## Matching a target minimum direct gap within crystals that contain selenium

The search looks among 16 crystals that contain selenium for one with a minimum direct gap of 1.11 eV, to within 0.04 eV. Candidates are calculated one after the other with LDA in GPAW 26.7.0. The calculations start from structures that had already been relaxed with PBE.

Already available for all candidates is the mean atomic mass, listed here:

| candidate | structure | mean atomic mass (u) |
|---|---|---|
| MgZnSe2 | P6_3mc | 62 |
| Pb6Te3Se2S | C2 | 151 |
| Al2GaInSe6 | Cm | 71 |
| GeSnTeSe | R3m | 99 |
| SnSe2 | I-42d | 92 |
| SnPbTeSe | R3m | 133 |
| Ge2Sn2Te3Se | Cm | 106 |
| CsScTeSe | Pmm2 | 96 |
| ZnCdSeS | Cm | 72 |
| ScSb3Te3Se3 | Cm | 103 |
| Li4PbSe2I2 | P4/mmm | 72 |
| Ca2Zn2SeS3 | P3m1 | 48 |
| ZnCd3Se3S | R3m | 84 |
| Mg4Te3Se | P3m1 | 70 |
| Zn2SeS | R3m | 60 |
| Cd4SeS3 | Amm2 | 78 |

Among crystals that contain selenium, a higher mean atomic mass has mostly gone with a smaller minimum direct gap in earlier results, and the search uses this as a guide.

The first candidate is Li4PbSe2I2, with a minimum direct gap of 0.76 eV. Since the value is too low, the search turns to a lower mean atomic mass, choosing Ca2Zn2SeS3 (48 u). It gives 1.39 eV. By a linear estimate from the last two results, the target lies near a mean atomic mass of 59 u. The closest remaining candidate is Zn2SeS (60 u), which gives 1.11 eV. This crystal is the one that was looked for, so the search ends after three runs.